Among 9 crystals of three elements, the task is to find a crystal whose minimum direct gap is 2.89 eV to within 0.09 eV. The minimum direct gap is calculated with rSCAN, in VASP 6.6.1, candidate by candidate.

For each candidate, the mean nearest-neighbour distance from earlier calculations is as follows.

| candidate | structure | mean nearest-neighbour distance (Å) |
|---|---|---|
| GaIn2P3 | P3m1 | 2.453 |
| In4As3P | Amm2 | 2.602 |
| NaScO2 | R-3m | 2.203 |
| RbTaN2 | R-3m | 2.321 |
| Zn3SeS2 | P3m1 | 2.348 |
| AlGa2P3 | I-4m2 | 2.361 |
| HfPbO3 | P4mm | 2.136 |
| HfPbO3 | cubic perovskite | 2.228 |
| BaCaS2 | R-3m | 2.982 |

In crystals of three elements, as earlier results show, a smaller minimum direct gap mostly accompanies a larger mean nearest-neighbour distance. The search uses this as a guide. A first calculation, for Zn3SeS2, gives 2.11 eV. That is too low. The next candidate has a smaller mean nearest-neighbour distance: NaScO2 (2.203 Å), which gives 5.21 eV. A straight line through the last two results puts the target at a mean nearest-neighbour distance of about 2.312 Å. Of those left, RbTaN2 comes nearest (2.321 Å) and gives 2.09 eV. The straight line through the two latest results meets the target at a mean nearest-neighbour distance near 2.291 Å. The next candidate, HfPbO3 (cubic perovskite) (2.228 Å), returns 2.93 eV. This crystal is the one sought, and the search ends.